At which biaxial strain in its plane does the electron affinity of VReS4 (single layer) come to 4.737 eV, within 0.030 eV? I used r2SCAN calculations in VASP to find out. Only the settings -2, -1, 0, +1 and +2 % are open to calculation here.

The first run, at 0 %, gives 4.609 eV. This is below the target. To learn which way to go, I made a second run at +1 % and obtained 4.754 eV. This is within the tolerance, so I ended the search here. Between the runs, an interpolation puts exactly 4.737 eV at about +0.88 %.